Here we search for the biaxial strain in the (0001) plane that brings the mean nearest-neighbour distance of Ca2MgZn3O6 (R3) to 2.0093 Å within 0.0007 Å, using rigid-ion Morse in LAMMPS 22 Jul 2025. Keep in mind that runs are possible only at -3, -2, -1 and 0 %.

We start at -2 % and obtain 2.0043 Å.

The current value is too low, and since stretching a crystal usually moves its atoms apart, we choose -1 % for the next run. It yields 2.0090 Å. This matches the target of 2.0093 Å within the tolerance, so the search stops after two runs.